# Selecting from crystals that contain carbon by their density

We look for a density of 11.4 g/cm³, to within 0.4 g/cm³, among 16 crystals that contain carbon, calculating the candidates one by one with PET-OMAD-S in UPET.

For every candidate we already know the mean atomic mass, given in the following table.

| candidate | structure | mean atomic mass (u) |
|---|---|---|
| HfNbC2 | R-3m | 73.9 |
| TaNb3C2N2 | I4/mmm | 64.0 |
| ZrSi2Ge2C | Cm | 50.8 |
| Si3SnPbC3 | Pm | 55.8 |
| Li2AlGaC2 | P-4m2 | 22.4 |
| Ta2NbCN2 | Pm | 82.5 |
| Zr5HfCN5 | P3m1 | 59.7 |
| VAlC2 | P3m1 | 25.5 |
| Hf3Al4C6 | R-3m | 55.0 |
| GeSn2Pb4C | P3m1 | 143.9 |
| Ta3W2C5 | I4/mmm | 97.1 |
| TiTaSi2C4 | P3m1 | 41.6 |
| Nb2CN | Pmmn | 53.0 |
| Ta2NbCN2 | P3m1 | 82.5 |
| Sc2C | R-3m | 34.0 |
| TaNbCN | P31m | 75.0 |

Previous results for crystals that contain carbon point to a simple trend, in which those with a higher mean atomic mass mostly also have a higher density. The choice of candidates follows this trend.

Nb2CN goes first, with a density of 8.1 g/cm³. The value is too low. Ta2NbCN2 (Pm) has a higher mean atomic mass, namely 82.5 u, so it comes next, giving 11.9 g/cm³. Going by a linear estimate through the last two results, the target lies at a mean atomic mass near 78.6 u. Among the remaining crystals, TaNbCN is closest with 75.0 u, and it gives 11.4 g/cm³. So this is the crystal in question, and no further candidates need to be checked.